This section searches 10 films with (100) faces for one with an ionisation energy of 4.369 eV within 0.090 eV. Each candidate's ionisation energy is calculated in turn with PBE, using GPAW 26.7.0.

The candidates and their band gap, as obtained in earlier calculations, are tabulated below.

```
candidate      crystal structure                   film  band gap (eV)
Cd2SnF6(100)              I4/mmm                  5.9 Å          1.670
Na4ZrCO6(100)                 C2                 14.0 Å          2.901
YClO(100)                 P4/nmm                  7.8 Å          4.434
CdBiS2Br(100)               C2/m                 13.2 Å          0.802
SrClF(100)                P4/nmm                  8.3 Å          5.103
SrTiO3(100)               I4/mcm                 11.1 Å          2.521
CdSiO3(100)                 C2/m                 20.2 Å          2.061
Ag2IBr(100)               P4/nmm                  4.3 Å          1.955
Si3S2O4(100)                   –  8 Å, S at the surface          4.511
CsNa2BO3(100)               Pmmn                  5.9 Å          1.632
```

Earlier results for films with (100) faces show that those with a larger band gap mostly have a higher ionisation energy, and this guides the choice of candidates. A first calculation, for CsNa2BO3(100), returns 2.745 eV. The result lies below the target. The next choice, Na4ZrCO6(100), has a larger band gap of 2.901 eV and gives 4.430 eV. This is the crystal that was sought, and the search ends here.